**Determination of the biaxial strain in the (001) plane at which AlCoRuSn (P4mm) attains a specified mean nearest-neighbour distance**

Which biaxial strain in the (001) plane gives AlCoRuSn (P4mm) a mean nearest-neighbour distance of 2.617 Å, to a tolerance of 0.002 Å? Runs with CHGNet 0.3.0 in the chgnet package settle the question. Only the settings -2, -1, 0, +1 and +2 % may be used for the runs.

The initial run is made at −2 % and gives 2.582 Å. The search has so far produced a value that is too low. Because stretching a crystal usually moves its atoms apart, it proceeds to −1 %, where the result is 2.589 Å. Linear estimation from the last two runs suggests +3.0 %. Taking the nearest available setting, +2 %, one obtains 2.616 Å. This falls within the tolerance of the target, so the search ends.